# Locating a crystal with a set transverse speed of sound among crystals of two elements

The transverse speed of sound of 11 crystals of two elements is calculated one candidate at a time, with MEAM in LAMMPS 22 Jul 2025, until one reaches 2.167 km/s within 0.040 km/s. Earlier calculations give the volume per atom for each candidate, as follows.

```
candidate           volume per atom (Å³)
Ti7V (P-6m2)                      17.080
CoCu3 (Cu3Au type)                11.794
FeNi4 (C2/m)                      11.186
CoNi3 (R-3m)                      10.958
Co2Cu (C2/m)                      11.477
CoCu (R-3m)                       11.608
SiC (P6_3mc)                      10.353
MnCo3 (P-6m2)                     11.268
CuPd3 (Cu3Au type)                13.797
Pd8Mo (I4/mmm)                    14.750
CoPt (WC type)                    13.632
```

Within crystals of two elements, earlier results show volume per atom and transverse speed of sound mostly moving in opposite directions, a larger volume per atom with a lower transverse speed of sound. This guides the search. For FeNi4, the first candidate, the transverse speed of sound is 3.045 km/s. The value lies above the target, so CoPt is chosen for its larger volume per atom, 13.632 Å³. It yields 2.178 km/s. That is close enough to the target, and this crystal is the one looked for.